The aim was a mean nearest-neighbour distance of 2.6362 Å for VPt (Pmma), within 0.0007 Å, by varying the strain along [001] under uniaxial stress. Calculations used PET-OMAD-S in UPET. Only 0, +1.5, +3 and +4.5 % are available as settings for the runs.

The first run, at 0 %, gives 2.6500 Å. An extreme setting was tried first. It gave a value that was too high, which left settings on one side only. The second run, with +3 %, gave 2.6406 Å.

From a straight line through the last two results, the target lies at about +4.4 %. At +4.5 %, the closest setting, the value is 2.6361 Å. This lies within the tolerance, which ends the search after three runs.

Each run from the steps above is given in the table below, in the order performed.

| strain (%) | mean nearest-neighbour distance (Å) |
|---|---|
| 0 | 2.6500 |
| 3 | 2.6406 |
| 4.5 | 2.6361 |